Finding the strain along [0001] under uniaxial stress that gives HfN (NiAs type) a chosen mean nearest-neighbour distance

At which strain along [0001] under uniaxial stress does the mean nearest-neighbour distance of HfN (NiAs type) reach 2.2866 Å, to within 0.0010 Å? Calculations with PBE in CP2K answer the question. The available runs cover 0, +1.2, +2.4 and +3.6 % and nothing in between.

Starting from 0 %, the calculation gives 2.2663 Å. The value so far is too low. Since stretching a crystal usually moves its atoms apart, the next setting to try is +2.4 %, which gives 2.2801 Å. Treating the change between the last two runs as linear, we expect the target near +3.5 %. The run at +3.6 %, the nearest available, gives 2.2870 Å. This result falls inside the tolerance, and the search stops here.